This search concerns Al2SbAs (Pmm2): which share of As replaced by P brings its density to 3.86 g/cm³, within 0.03 g/cm³? Each run is a calculation with PBEsol in VASP. Runs may be made at 0, 33.3, 66.7 and 100 %. No other settings are possible.

A first run is made at 66.7 %. It gives 3.68 g/cm³. This is too low. One run does not show which direction to take, so a second run is made at 0 %. It gives 4.01 g/cm³.

From a straight line through the last two points, about 30 % is expected to meet the target. The nearest setting is 33.3 %, and it gives 3.85 g/cm³. This value meets the tolerance, and no further runs are needed.